This section asks which pressure gives SrTi2PbO6 (P4/mmm) a density of 6.966 g/cm³, within 0.020 g/cm³, and answers it with r2SCAN calculations in VASP 6.6.1. Calculations can be done at 0, 3, 6, 9 and 12 GPa and at no other setting.

A first calculation at 0 GPa yields 6.673 g/cm³. It is known that pressure raises the density. With the current value too low, the search continues at 3 GPa, which yields 6.775 g/cm³. A linear estimate from the last two runs puts the target at about 8.6 GPa. The nearest available setting, 9 GPa, gives 6.967 g/cm³. With this value the target of 6.966 g/cm³ is met, and no further run is needed.